We want the band gap of ZrHf3O8 (Cmmm) to equal 3.533 eV, within 0.004 eV. The setting we vary is the pressure. Each run is a PBE calculation in VASP 6.6.1. Keep in mind that only a few settings are available. They are 0, 2.5, 5 and 7.5 GPa.

We begin at 0 GPa. The first run gives 3.453 eV. A result that is too low at the outermost setting leaves only one direction open. The subsequent run therefore used 5 GPa, for which the value was 3.509 eV.

A straight line through the two latest points crosses the target at roughly 7.1 GPa. So we go to 7.5 GPa, the nearest setting. This gives 3.535 eV. That is what we wanted. The target of 3.533 eV is reached within the tolerance, and the search ends after three runs.

The next table repeats each run from the steps above. The rows follow the order of the runs.

```
pressure (GPa)  band gap (eV)
0                       3.453
5                       3.509
7.5                     3.535
```